For Ti2SnC (P6_3/mmc), we search for the biaxial strain in the plane normal to [001] that brings the shortest interatomic distance to 2.114 Å, within 0.001 Å. Each run uses PBEsol in the unnamed code. The available runs use -0.79, -0.14, 0 and +2.09 %, and nothing lies in between.

The search begins at 0 %, which gives 2.123 Å.

At this point the value is too high. The next run uses −0.79 %, because stretching a crystal usually moves its atoms apart, and it gives 2.115 Å. This meets the target of 2.114 Å within the tolerance, after two runs in total.